For SnS (rock salt), I look for the biaxial strain in the (001) plane that brings the volume per atom to 25.596 Å³, with a tolerance of 0.080 Å³. Each run is a SevenNet-l3i5 calculation in SevenNet. I can only run the calculation at the following settings: -1, 0, +1 and +2 %.

At 0 % the calculation gives 24.958 Å³. My result is too low at this point. Since stretching a crystal usually gives it more volume, the next setting should be +2 %. It gives 25.772 Å³.

The target lies between the results at 0 % and +2 %, so I try +1 %, which lies between them. It gives 25.359 Å³. No setting meets the tolerance. The target of 25.596 Å³ lies between the results for +1 % and +2 %, which are neighbours, but neither is close enough. The closest is +2 %, with 25.772 Å³. A straight line between the two results reaches the target at about +1.6 %.